This section seeks the biaxial strain in the (001) plane that brings the volume per atom of Si7Sn9 (Cmm2) to 27.8 Å³, within 0.1 Å³. The calculations are done with PBEsol in GPAW 26.7.0. Only the settings -1.6, -0.8, 0, +0.8 and +1.6 % were available for the runs.

First, +1.6 % is tried, giving 28.1 Å³.

It is known that stretching a crystal usually gives it more volume. With the present value too high, the next run therefore uses +0.8 %, which yields 27.9 Å³.

Since this result is close enough to the target of 27.8 Å³, the search ends.